The share of Si replaced by As that gives Ti3TaSi4 (Pmmm) a chosen lattice parameter b

Runs with PBE in GPAW determine the share of Si replaced by As at which Ti3TaSi4 (Pmmm) has a lattice parameter b of 4.4923 Å, within 0.0100 Å. Runs are possible at 0, 6.25, 12.5 and 25 % only.

The initial setting is 25 %, and the result is 4.6280 Å.

The first result, from a setting at the end of the range, lies above the target. The remaining settings all lie on one side, and the search picks 12.5 % from them. This run returns 4.5504 Å.

The last step moved the right way but not far enough, so the next run goes further, to 6.25 %. It gives 4.4989 Å.

With this result inside the tolerance, the search concludes after three runs.

The runs above are summarized in the next table, in the order in which they took place.

| share replaced (%) | b (Å) |
|---|---|
| 25 | 4.6280 |
| 12.5 | 4.5504 |
| 6.25 | 4.4989 |